Among 10 crystals that contain strontium, we search for one with a formation energy of -3.005 eV/atom within 0.050 eV/atom, calculating each candidate separately with MACE-MPA-0 in MACE 0.3.16. Earlier calculations provide the mean nearest-neighbour distance of each candidate, as listed below.

| candidate | structure | mean nearest-neighbour distance (Å) |
|---|---|---|
| SrZr2PbO6 | Amm2 | 2.148 |
| Sr2HfTiO6 | P4/mcc | 2.130 |
| SrTi2PbO6 | P4mm | 2.043 |
| Sr3CaPtO6 | R-3c | 2.236 |
| SrMgCuBi2 | P3m1 | 2.944 |
| SrZr2SnO6 | Pmm2 | 2.151 |
| Sr2ZrGeO6 | Fm-3m | 2.118 |
| SrZrRuPbO6 | I-4 | 2.152 |
| Sr2TaBiO6 | P2_1/c | 2.159 |
| SrSc2ZrO6 | Pmc2_1 | 2.127 |

Among crystals that contain strontium, a larger mean nearest-neighbour distance has mostly come with a higher formation energy in earlier results. The search used this to decide which candidate to try. Sr2HfTiO6 is calculated first, with a result of -3.408 eV/atom. The value lies below the target. The next candidate, Sr3CaPtO6, has a larger mean nearest-neighbour distance of 2.236 Å and gives -2.461 eV/atom. A straight line through the last two results suggests a mean nearest-neighbour distance near 2.175 Å. Of those remaining, Sr2TaBiO6 (2.159 Å) is closest, and it gives -2.612 eV/atom. The result is above the target, so we choose a crystal with a smaller mean nearest-neighbour distance, namely SrZr2PbO6 (2.148 Å). It gives -2.974 eV/atom. The search stopped here, since this crystal gives the required value within the tolerance.